Adjusting biaxial strain in its plane to reach a target mean nearest-neighbour distance for GaSbSe3 (single layer)

The question is which biaxial strain in its plane brings the mean nearest-neighbour distance of GaSbSe3 (single layer) to 2.7565 Å, within 0.0020 Å. It is answered by PBE calculations carried out with SIESTA 5.4.2. Runs are available at 0, +1, +2 and +3 % and at no intermediate or further settings.

The first calculation is done at 0 % and gives 2.7439 Å. So far the result is too low. From physics, stretching a crystal usually moves its atoms apart. Accordingly, +2 % was run next, and it gave 2.7599 Å. Since the target is between the values at 0 % and +2 %, +1 % is chosen next. The result is 2.7515 Å. Since +1 % and +2 % are neighbours and their results bracket 2.7565 Å without either falling within the tolerance, no setting satisfies the search. The nearest result, 2.7599 Å, belongs to +2 %. By linear interpolation the target would be reached at about +1.6 %.